MgMoN2 (P6_3/mmc) and its maximum zone-centre phonon frequency without LO shift: a scan of biaxial strain in the (0001) plane

To find the biaxial strain in the (0001) plane giving MgMoN2 (P6_3/mmc) a maximum zone-centre phonon frequency without LO shift of 811.05 cm⁻¹ (tolerance 3.00 cm⁻¹), a series of PBEsol calculations was carried out in VASP. Results can only be obtained for -2, -1, 0, +1 and +2 %.

A first run at 0 % yields 781.14 cm⁻¹.

The result falls short of the target, and a second point is needed to see which way to go. At +2 % the value is 757.08 cm⁻¹.

The last two runs, joined by a straight line, reach the target at approximately -2.5 %. The next run is therefore at -2 %, which gives 810.15 cm⁻¹.

That is close enough to the target of 811.05 cm⁻¹, and the search stops after three runs.